A search over crystals that contain tellurium for a target mean nearest-neighbour distance

Here is the question. Which of these 12 crystals that contain tellurium has a mean nearest-neighbour distance of 2.8271 Å, within 0.0200 Å? We calculate the mean nearest-neighbour distance one candidate at a time, with r2SCAN in VASP.

Before any run, we have the mean atomic mass of each candidate. It is listed below.

```
candidate    structure  mean atomic mass (u)
Ga2In6Te7S        Amm2                109.60
HgPb2Te3         P-3m1                166.30
Cu3SbTeS3           Cm                 67.02
Sb3Te4          P6_3/m                125.10
MgZn2Te3          Imm2                 89.64
Al3Te2S          P-3m1                 61.37
In2CuAsTe2       I-4m2                103.88
AlGaCu2Te4          Pc                 91.77
SnPb2Te2S           Cm                136.73
Hg2PdPt3Te6      P-3m1                154.87
MgCdHgTe3         C222                120.02
AlGa2In5Te8         C2                110.08
```

Among crystals that contain tellurium, earlier results link the two properties. A higher mean atomic mass mostly comes with a larger mean nearest-neighbour distance. That guides the next choice.

The first candidate is In2CuAsTe2. Its mean nearest-neighbour distance comes out at 2.6193 Å.

The value is below the target. Next comes a crystal with a higher mean atomic mass: SnPb2Te2S, at 136.73 u. Its result is 2.9454 Å.

Fit a line through the two latest results. It suggests a mean atomic mass of roughly 124.81 u. Among the rest, Sb3Te4 is closest with 125.10 u. That gives 3.0137 Å.

That is a step back. Sb3Te4 moved away from the target, against the trend. So the mean atomic mass alone does not decide it. The next candidate is AlGa2In5Te8, selected for its lower mean atomic mass of 110.08 u, since the previous value was too high. Its result is 2.7761 Å.

We fell short. So we pick MgCdHgTe3, which has a higher mean atomic mass of 120.02 u. The result is 2.8176 Å.

That is close enough to the target. This crystal is the one, and it took five runs to find.